**Setting the strain normal to the plane of WMoN2 (P-6m2) through the biaxial strain in the (0001) plane**

We want to know at which biaxial strain in the (0001) plane the strain normal to the plane of WMoN2 (P-6m2) comes to 1.756 %, give or take 0.200 %. The calculations were done with PBEsol in VASP. I should say that runs are possible at -2.4, -1.2, +1.2 and +2.4 % and at nothing in between.

I started at −1.2 %, which gave 0.926 %. Up to now the value is too low. It is known that a crystal that is stretched in a plane usually gets thinner across it. Following that, the search moves on to −2.4 %, where the result is 1.797 %. That meets the target within the tolerance, so there was no need to go further. In all, the search used two runs. Between the runs, an interpolation puts exactly 1.756 % at about −2.34 %.